Finding a crystal with a specified minimum optical phonon frequency among crystals of space group P6_3/mmc that contain nitrogen

We ask which of 15 crystals of space group P6_3/mmc that contain nitrogen has a minimum optical phonon frequency of 38 cm⁻¹, within 4 cm⁻¹. We compute the minimum optical phonon frequency for one candidate at a time with PET-OMat-S in UPET. The table gives the bulk modulus of the candidates, taken from earlier calculations.

\begin{tabular}{lr}
\hline
candidate & bulk modulus (GPa) \\
\hline
Hf4VN3 & 175.51 \\
Nb2AlN & 182.82 \\
VCrN2 & 306.95 \\
YTi2N & 84.56 \\
MgWN2 & 258.24 \\
TiMo2N3 & 313.15 \\
VWN2 & 362.25 \\
RuWN2 & 284.30 \\
MgVN2 & 217.04 \\
Zr4AlN3 & 170.63 \\
Cr2AlN & 117.44 \\
Hf4GaN3 & 189.55 \\
ZrWN2 & 293.89 \\
Zr2HfN3 & 235.65 \\
Ti4SiN3 & 220.49 \\
\hline
\end{tabular}

Among crystals of space group P6_3/mmc that contain nitrogen, those with a higher bulk modulus mostly have a higher minimum optical phonon frequency, according to earlier results. The search uses this trend.

We compute Zr2HfN3 first and obtain 62 cm⁻¹. The value lies above the target, so we move to a lower bulk modulus. Hf4GaN3 has 189.55 GPa and gives 37 cm⁻¹. This crystal is therefore the one sought, and the search ends.